**The mean nearest-neighbour distance of ZnCdCl4 (C2/m) as a function of shear strain between [010] and [001]**

The task is to find the shear strain between [010] and [001] that brings the mean nearest-neighbour distance of ZnCdCl4 (C2/m) to 2.503 Å within 0.001 Å. To this end, calculations were performed with MACE-MPA-0+D3(BJ) in MACE. Only the settings 0, +1.5, +3 and +4.5 % are open to calculation in the present work.

The initial run was made at 0 % and produced 2.513 Å. The first run used the setting at one end of the range, and its value came out too high. That leaves only the settings on one side, so +3 % is tried next. It gives 2.502 Å. The result is within the tolerance, so no further runs are required.